# Lattice parameter c of CrSi2 (P6_222) as a function of pressure

The target is a lattice parameter c of 6.275 Å ± 0.002 Å for CrSi2 (P6_222). The required pressure is found from PBEsol runs in Quantum ESPRESSO. The accessible settings are restricted to 0, 1.5, 3 and 4.5 GPa.

At 1.5 GPa, the result is 6.302 Å.

The result so far is too high. Given that pressure usually shortens the lattice parameters, 4.5 GPa is run next and yields 6.276 Å. This satisfies the tolerance, and the search is complete after two runs.